At which biaxial strain in the (110) plane does the mean nearest-neighbour distance of LiIn2Ru (Heusler) reach 2.7706 Å, within 0.0010 Å? We answer this with PBEsol calculations in the unnamed code. Runs are possible only at 0, +1.5, +3 and +4.5 %, so the answer is limited to these settings.

A first run at 0 % yields 2.7827 Å.

Run one was made at the edge of the available settings. Its value was too high, which leaves settings on one side only. Setting +3 % comes next and gives 2.7679 Å.

Since the target falls between the values at 0 % and +3 %, the next run is at +1.5 %. The result is 2.7749 Å.

Between the neighbouring settings +1.5 % and +3 %, the result passes 2.7706 Å, but neither setting lands within the tolerance. The best available is +3 %, which gives 2.7679 Å. Interpolating linearly between the two results gives an estimate of about +2.4 %.